### Setting the mean nearest-neighbour distance of Ga2O3 (C2/m) through the biaxial strain in the (001) plane

Which biaxial strain in the (001) plane brings the mean nearest-neighbour distance of Ga2O3 (C2/m) to 1.8649 Å within 0.0020 Å? PET-MAD-S 1.6 runs in UPET 0.3.1 decide it. Only -1.5, 0, +1.5 and +3 % are available as settings.

Beginning at 0 %: 1.8617 Å. The value is too low. Since stretching a crystal usually moves its atoms apart, the next setting is +3 %, which gives 1.8758 Å. Since the target falls between 0 % and +3 %, +1.5 % is tried. It gives 1.8692 Å. Between 0 % and +1.5 % the result crosses the target of 1.8649 Å, but both miss the tolerance, and there is no setting between them. Best result: 1.8617 Å, for 0 %. A straight line between the two reaches the target near +0.6 %.

The runs are collected in the table below, earliest first.

```
strain (%)  mean nearest-neighbour distance (Å)
0                                        1.8617
3                                        1.8758
1.5                                      1.8692
```